## Search over pressure for the mean nearest-neighbour distance of Si7Ge8C (Cm)

This search looks for the pressure at which the mean nearest-neighbour distance of Si7Ge8C (Cm) comes to 2.2396 Å, to within 0.0020 Å. MS2 calculations, run in GPAW 26.7.0. Only 0, 2, 4 and 6 GPa are open for calculation.

The first calculation, at 0 GPa, returns 2.2809 Å. As pressure usually brings the atoms closer together, a value that is too high calls for a step toward 2 GPa. That run gives 2.2662 Å. The last two runs put the target at about 5.6 GPa on a straight line. The closest setting, 6 GPa, gives 2.2405 Å. Close enough to the target of 2.2396 Å. Search finished.